To find the pressure at which HfNb3N4 (R-3m) has a mean nearest-neighbour distance of 2.193 Å (within 0.001 Å), calculations were run with PET-MAD-S 1.6 using UPET 0.3.1. The data set contains runs for 0, 2, 4, 6 and 8 GPa, and for no other settings.

The first setting tried is 0 GPa, and the result is 2.214 Å. Because pressure usually brings the atoms closer together, a value that is too high tells us which side to search next. The next setting is 2 GPa, with a result of 2.208 Å. The direction was right, but the step was too short. The next run, at 4 GPa, gives 2.203 Å. Following a straight line through the two most recent runs, the target would be met at roughly 8.0 GPa. At 8 GPa, the nearest setting, the result is 2.193 Å. This is within the tolerance, and the search ends after four runs.